Which of the crystals that contain platinum reaches a target density of states near the Fermi level

To identify which of 14 crystals that contain platinum has a density of states near the Fermi level of 1.13 states/eV per atom within 0.04 states/eV per atom, we calculate the candidates one at a time with AM05 in Quantum ESPRESSO.

Earlier calculations provide the volume per atom for every candidate, as the following table shows.

```json
[
  {"candidate": "KPtF3", "structure": "cubic perovskite", "volume per atom (Å³)": 16.2},
  {"candidate": "FePt3", "structure": "Cu3Au type", "volume per atom (Å³)": 14.2},
  {"candidate": "NiPt", "structure": "R-3m", "volume per atom (Å³)": 12.9},
  {"candidate": "Pt3N", "structure": "P6_322", "volume per atom (Å³)": 13.3},
  {"candidate": "VPt3", "structure": "Cu3Au type", "volume per atom (Å³)": 14.4},
  {"candidate": "FeNi2Pt", "structure": "P-3m1", "volume per atom (Å³)": 12.0},
  {"candidate": "PtSn2", "structure": "fluorite", "volume per atom (Å³)": 22.3},
  {"candidate": "AgPt", "structure": "R-3m", "volume per atom (Å³)": 15.5},
  {"candidate": "Al3Pt2", "structure": "P-3m1", "volume per atom (Å³)": 15.8},
  {"candidate": "Li2AlPt", "structure": "F-43m", "volume per atom (Å³)": 13.5},
  {"candidate": "Al2Pt", "structure": "antifluorite", "volume per atom (Å³)": 17.1},
  {"candidate": "PtSn4", "structure": "Ccce", "volume per atom (Å³)": 23.3},
  {"candidate": "PtRu", "structure": "R-3m", "volume per atom (Å³)": 14.1},
  {"candidate": "LiPt", "structure": "CsCl type", "volume per atom (Å³)": 12.3}
]
```

Among crystals that contain platinum, a larger volume per atom mostly goes with a lower density of states near the Fermi level in earlier results. We use this trend to choose the next candidate. We start with KPtF3, whose density of states near the Fermi level comes out at 0.26 states/eV per atom. Since the result is too low, the next candidate has a smaller volume per atom. For FeNi2Pt (12.0 Å³), we obtain 1.11 states/eV per atom. This crystal therefore matches the target of 1.13 states/eV per atom, and the search stops after two runs.